At which biaxial strain in the (10-10) plane does the volume per atom of TiCoSn (P6_3/mmc) reach 15.865 Å³? A deviation of 0.010 Å³ is allowed. The runs use PBE in VASP. The settings at which a calculation may be performed are restricted to 0, +0.5, +1 and +1.5 %.

The first result is 15.708 Å³. It comes from the run at 0 %. So far the result was too low. It is known that stretching a crystal usually gives it more volume. That pointed to +0.5 % as the next setting. The run gave 15.785 Å³.

A linear estimate from the last two runs points to about +1.02 %. The run at +1 % is the nearest possible. Its value is 15.862 Å³. This is within the tolerance. The search ends here.